Search among crystals that contain selenium for a specified effective hole mass

The aim is to identify, among 11 crystals that contain selenium, one whose effective hole mass equals 0.27 mₑ within 0.02 mₑ. Each candidate is calculated separately in VASP using PBEsol.

For each candidate, the band gap is available from earlier work and appears in the table below.

| candidate | band gap (eV) |
|---|---|
| NaIn2AgSe4 (I-4) | 0.568 |
| LaLuMgSe4 (I4mm) | 1.014 |
| Pb5Te2SeS2 (I4mm) | 0.453 |
| MgGe2SeS2 (I4/mmm) | 0.402 |
| MgZn3Se2S2 (P3m1) | 1.476 |
| ZnCd2Te2Se (P3m1) | 0.343 |
| CsNaMgSe2 (P-4m2) | 1.371 |
| MgSc2Se4 (spinel) | 0.994 |
| Al2Se3 (R-3c) | 1.252 |
| GaTlTeSe (P4/mbm) | 0.406 |
| Cd6TeSe3S2 (C2) | 0.537 |

For crystals that contain selenium, previous results show a tendency for the effective hole mass to be larger where the band gap is larger. This is used to guide the search.

The first candidate is MgGe2SeS2, whose effective hole mass comes out as 0.09 mₑ.

Too low. The search turns to NaIn2AgSe4, whose band gap of 0.568 eV is larger, and finds 0.26 mₑ.

This is close enough to the target of 0.27 mₑ, and the search concludes with this crystal after two runs.